A crystal with a Fermi velocity of 8.27 ×10⁵ m/s within 0.20 ×10⁵ m/s is sought among 11 crystals of two elements. The calculations, performed one candidate at a time, employ LDA in Quantum ESPRESSO. The mean nearest-neighbour distance of each candidate, known from earlier calculations, is listed below.

| candidate | structure | mean nearest-neighbour distance (Å) |
|---|---|---|
| V2Ga | I4/mmm | 2.526 |
| FeSi | CsCl type | 2.346 |
| YSi2 | P6/mmm | 2.562 |
| NiPt | CsCl type | 2.526 |
| AuSn | NiAs type | 2.790 |
| TiAl3 | I4/mmm | 2.672 |
| NiRu | R-3m | 2.534 |
| VS | WC type | 2.335 |
| VN | WC type | 2.027 |
| RuMo | P-3m1 | 2.639 |
| TaW2 | Fmmm | 2.709 |

The choice of the next candidate is informed by earlier results for crystals of two elements, in which the Fermi velocity tends to be higher where the mean nearest-neighbour distance is larger. We begin with VS, for which the Fermi velocity comes out as 3.72 ×10⁵ m/s. This result is too low, so a crystal with a larger mean nearest-neighbour distance is chosen next: TiAl3, with a mean nearest-neighbour distance of 2.672 Å. It gives 4.68 ×10⁵ m/s. With the result too low, AuSn is selected for its larger mean nearest-neighbour distance (2.790 Å). Its calculated value is 11.43 ×10⁵ m/s. Drawing a straight line through the last two points, the target corresponds to a mean nearest-neighbour distance near 2.735 Å. Of those left, TaW2 is closest at 2.709 Å, and its result is 8.25 ×10⁵ m/s. This identifies the crystal sought, and no further candidates need to be examined.